Setting the biaxial strain in the (0001) plane to reach a wanted strain normal to the plane for TaW3Se8 (P-6m2)

The task: find the biaxial strain in the (0001) plane at which TaW3Se8 (P-6m2) has a strain normal to the plane of 0.3 %, give or take 0.1 %. Each trial is an r2SCAN+rVV10 calculation run in VASP. Keep in mind that results can be obtained for -1.6, -0.8, +0.8 and +1.6 % only, so those are the settings we can check.

Run one is at +1.6 % and yields -0.7 %. So far the result is too low. Here it helps that a crystal that is stretched in a plane usually gets thinner across it. Following that, we move to -0.8 %, which gives 0.3 %. We are within the tolerance now, and the search stops.